**Selecting from crystals that contain lead by band gap**

Find which of 9 crystals that contain lead has a band gap within 0.100 eV of 0.457 eV. Each candidate is calculated in turn, using r2SCAN in VASP. The crystal structures had previously been relaxed with PBEsol.

For every candidate the mean atomic mass is known in advance:

```
candidate           mean atomic mass (u)
Ru2Pb3 (P-4c2)                       165
BaZrSnPbO6 (Pmmm)                     65
ZrSnPb2O6 (P4mm)                      72
SrZr2PbO6 (P4/mmm)                    57
HfSnPb2S6 (Amm2)                      90
Cs2SnPbI6 (P4/mmm)                   135
ZrSn2Pb3O9 (Cm)                       73
Nb2PbO6 (P-31m)                       54
CaNi4Si2Pb (P-6m2)                    67
```

Earlier results for crystals that contain lead show that those with a higher mean atomic mass mostly have a smaller band gap. This guides the choice.

Candidate 1 is ZrSn2Pb3O9, with a band gap of 3.539 eV. Since the value exceeds the target, we choose a higher mean atomic mass: Cs2SnPbI6 (135 u), which gives 0.714 eV. The value is too high. Moving to a higher mean atomic mass, Ru2Pb3 (165 u) gives 0.241 eV. Result: no crystal found. On the evidence so far and the rule behind the search, the mean atomic mass of the crystal sought is expected to lie between 135 u and 165 u. The remaining candidates all fall outside this range. For reference, the closest value was 0.241 eV, obtained for Ru2Pb3.